The aim was a volume per atom of 29.3 Å³ for AlGaIn2Sb4 (R3m), to within 0.5 Å³, by adjusting the share of Sb replaced by As. The calculations used vdW-DF-C09 in SIESTA 5.4.2. Calculations can only be run at the following settings: 0, 25, 62.5, 75 and 100 %.

At 62.5 %, the calculation gives 28.3 Å³. That is too low, and a single run does not show which way to go, so the next run was at 25 %. It gave 30.7 Å³. Neither 25 % nor 62.5 % gives a result within the tolerance, although the target of 29.3 Å³ lies between their results and the two are neighbouring settings. The search therefore ends with no match. The better of the two is 62.5 %, at 28.3 Å³, and a straight line between the results would meet the target near 47 %.